At what pressure does the lattice parameter a of Si2Ge3Sn3 (P3m1) come to 4.2239 Å, within 0.0070 Å? This is settled by calculations with PBE in GPAW. No settings other than 0, 1.5, 3 and 6 GPa were accessible to the calculations.

The search starts at 3 GPa, which gives 4.1509 Å. The value so far is too low. Since pressure usually shortens the lattice parameters, the next setting is 1.5 GPa, which gives 4.1847 Å.

A linear estimate from the last two runs puts the target near -0.2 GPa. The closest setting available is 0 GPa, which gives 4.2244 Å. This falls within the tolerance, which concludes the search.

The runs described above are listed below in the order in which they were made.

| pressure (GPa) | a (Å) |
|---|---|
| 3 | 4.1509 |
| 1.5 | 4.1847 |
| 0 | 4.2244 |